Which of 9 crystals that contain vanadium has a degree of spin polarisation near the Fermi level of 98.67 %, within 3.00 %? The degree of spin polarisation near the Fermi level is calculated with RPBE in SIESTA, one candidate at a time. The calculations used structures previously relaxed with PBEsol.

The mean atomic mass, already known, is listed for each candidate:

| candidate | structure | mean atomic mass (u) |
|---|---|---|
| TiVO4 | Cmmm | 27 |
| NbVO4 | I-4m2 | 35 |
| Na2VCS | P-6m2 | 28 |
| VFeO3 | R32 | 31 |
| Zr2VN | P6_3/mmc | 62 |
| VTl2CS | P-6m2 | 101 |
| VO2 | rutile | 28 |
| VRuO3 | R32 | 40 |
| VMnPb2O6 | Pmm2 | 62 |

Among crystals that contain vanadium, earlier results indicate that a higher mean atomic mass mostly goes with a lower degree of spin polarisation near the Fermi level. The choice of candidates was guided by this. First run, NbVO4: degree of spin polarisation near the Fermi level 89.82 %. To raise the value, Na2VCS is calculated (mean atomic mass 28 u, lower): 34.44 %. Departure from the rule of thumb at Na2VCS: the result moved away from the target. More than the mean atomic mass is involved. The search is continued. To raise the value, TiVO4 is calculated (mean atomic mass 27 u, lower): 99.90 %. This matches the target within the tolerance, and the search ends with this crystal.